Calculations with MACE-MPA-0 in MACE locate the biaxial strain in the (001) plane that brings the volume per atom of ThGa2 (I4_1/amd) to 22.72 Å³, within 0.05 Å³. Results are available solely for -0.8, 0, +0.8 and +1.6 %.

Run one, at 0 %, gives 22.37 Å³. The value so far is too low. Since stretching a crystal usually gives it more volume, the next run uses +0.8 %, which gives 22.63 Å³.

Going further in the same direction, the run at +1.6 % gives 22.89 Å³. Neither +0.8 % nor +1.6 %, adjacent among the available settings, gives a result within the tolerance of the target value, although the target of 22.72 Å³ lies between them. The best available is +0.8 %, at 22.63 Å³. The straight line joining the two results meets the target at about +1.08 %.